At which biaxial strain in the (0001) plane does the density of Cu3Ru2 (R-3m) come to 10.210 g/cm³, within 0.008 g/cm³? Calculations with CHGNet 0.3.0, performed in the chgnet package, are used to answer this. Calculations are available only at the following settings: -1.5, -1, -0.5 and 0 %.

At 0 %, the initial run gives 10.060 g/cm³. The value so far is too low. Since stretching a crystal usually lowers its density, the next run uses -0.5 %, which gives 10.111 g/cm³. Drawing a straight line through the two most recent results gives an estimate of about -1.47 %. At -1.5 %, the nearest setting available, the value is 10.213 g/cm³. This is within the tolerance of the target, and the search ends.